## CuW (P4/mmm): surface energy against thickness of a film with (110) faces

We look for the thickness of a film with (110) faces at which CuW (P4/mmm) has a surface energy of 2.09 J/m². A deviation of up to 0.02 J/m² is accepted. Each run is a PBE calculation with GPAW. Runs can be done at 3.7, 7.5, 11.2 and 14.9 Å and nowhere else. Any answer has to come from one of these settings.

The search begins at 7.5 Å, with a result of 2.35 J/m². This is too high. One run does not show which way to go, so we try 3.7 Å next. It gives 2.10 J/m². The result falls within the tolerance. The search is done, with two runs in total.